Finding the thickness of a film with (11-20) faces that gives MgZn2CdS4 (P3m1) the right minimum direct gap

At what thickness of a film with (11-20) faces does MgZn2CdS4 (P3m1) arrive at a minimum direct gap of 2.256 eV, give or take 0.030 eV? The search below answers this with PBE calculations in Quantum ESPRESSO. Because runs can only be performed at 4, 6, 7.9 and 9.9 Å, the question comes down to choosing among these settings.

The first run, at 7.9 Å, gives 2.405 eV.

That is too high, but a single run does not reveal which way to go, so a second run follows at 9.9 Å. It gives 2.251 eV.

That is within the tolerance, so the search ends there, after two runs.